# Locating the pressure at which NbSnO4 (Cmmm) reaches the wanted density

Task for NbSnO4 (Cmmm): tune the pressure until the density hits 6.387 g/cm³, within 0.010 g/cm³. All runs use SevenNet-0 in SevenNet 0.13.0. The setup allows runs at 0, 3, 6 and 9 GPa and at no other settings.

First run at 0 GPa: 6.117 g/cm³. We know that pressure raises the density. With the value too low, the next setting is 3 GPa, and it returns 6.215 g/cm³. We fit a straight line to the last two runs, which hits the target near 8.3 GPa. The run at 9 GPa, closest to that, gives 6.382 g/cm³. This is within the tolerance, so the search stops here.